This search concerns ZrTiW3C5 (R3m): which pressure gives a mean nearest-neighbour distance of 2.1693 Å, within 0.0020 Å? Each run is a SevenNet-l3i5 calculation in SevenNet 0.13.0. Only the settings 0, 3, 6 and 12 GPa are available, so the search is limited to these values.

First setting: 0 GPa. Result: 2.1826 Å. So far the result is too high. We know that pressure usually brings the atoms closer together, so the next run uses 3 GPa. It gives 2.1789 Å.

From the last two runs, a linear estimate points to 10.8 GPa. Rounding to the nearest available setting, we run at 12 GPa and obtain 2.1631 Å. A linear estimate based on the last two runs gives 8.5 GPa. Next is 6 GPa, the closest available setting, with a result of 2.1738 Å. The target of 2.1693 Å lies between the results for 6 GPa and 12 GPa, which are neighbouring settings, but neither result is within the tolerance. The closest is 6 GPa, with 2.1738 Å. A straight line between the two results reaches the target at about 8.5 GPa.